The question is at which pressure the volume per atom of Ge4Te3Se (C2/m) reaches 22.714 Å³, within 0.100 Å³. Calculations with r2SCAN in VASP 6.6.1 answer it. Runs are available only at 0, 2, 4 and 8 GPa.

The first setting is 0 GPa. It gives 25.464 Å³.

The last result was too high. The next setting was chosen on the side indicated by a known effect. That effect is that pressure lowers the volume per atom. With 4 GPa, the value is 23.870 Å³.

From a straight line through the last two runs, the target lies at about 6.9 GPa. At 8 GPa, the nearest setting, the result is 22.657 Å³.

This is within the tolerance of the target, so the search stops.